Search over biaxial strain in the (001) plane for a target density of TiTa7C8 (Pmmm)

A search was made for the biaxial strain in the (001) plane that brought the density of TiTa7C8 (Pmmm) to 13.03 g/cm³, within 0.02 g/cm³, using calculations with PBE in GPAW. The calculations were restricted to -0.8, 0, +0.8 and +1.6 %, and no other settings were available.

Starting at 0 %, the calculation gave a value of 13.17 g/cm³. The current value was too high, and because stretching a crystal usually lowers its density, the search turned to the side this implied. At +0.8 % the result was 13.02 g/cm³. The value was within the tolerance, so the search concluded after two runs. From interpolation between the results, the value of 13.03 g/cm³ itself would be obtained at roughly +0.747 %.